A target mean nearest-neighbour distance in crystals of two elements

Here's the question. We have 11 crystals of two elements. Which one has a mean nearest-neighbour distance of 1.8530 Å, within 0.0300 Å? We calculate the mean nearest-neighbour distance with GFN1-xTB in tblite, one candidate at a time. What we know going in is the mean atomic mass of every candidate:

| candidate | mean atomic mass (u) |
|---|---|
| SiGe11 (Cm) | 68.9 |
| Si3Sn2 (R-3m) | 64.3 |
| Si3Ge (P3m1) | 39.2 |
| SiC (P6_3/mmc) | 20.0 |
| Si3Ge5 (P3m1) | 55.9 |
| Si9Sn (I-4m2) | 37.1 |
| Si3Ge (Pm) | 39.2 |
| Ge7Pb (P3m1) | 89.5 |
| Ru11Mo (Pmm2) | 100.6 |
| SiC4 (R-3m) | 15.2 |
| SiSn (zinc blende) | 73.4 |

Earlier results for crystals of two elements show a pattern. Those with a higher mean atomic mass mostly have a larger mean nearest-neighbour distance. We use that to pick the next candidate.

For Si3Sn2, the mean nearest-neighbour distance is 2.5310 Å. That's our starting point.

The value is too high, so we move to a lower mean atomic mass. We take SiC4 (15.2 u) and get 1.6203 Å.

The straight line through the last two results hits the target near 27.7 u in mean atomic mass. Of the crystals left, SiC is nearest, with 20.0 u. It comes out at 1.8343 Å.

That is close enough to 1.8530 Å. We are done after three runs.